# Setting the strain along [11-20] under uniaxial stress to reach a target transverse strain in LaY2ScO6 (R3)

We sought the strain along [11-20] under uniaxial stress at which the transverse strain of LaY2ScO6 (R3) reaches 0.4 %, within 0.1 %. The transverse strain was calculated with MACE-MPA-0 in MACE 0.3.16. Only -2, -1, +1 and +2 % are available as settings for the runs.

The run at -2 % gives 0.7 %.
It is known that a crystal that is stretched in one direction usually shrinks across it. The result so far was too high, so the next setting was +1 %. This gave -0.3 %.
The linear estimate is -1.1 %. The nearest setting we can use is -1 %. It gives 0.4 %.
This meets the target within the tolerance. The search required three runs.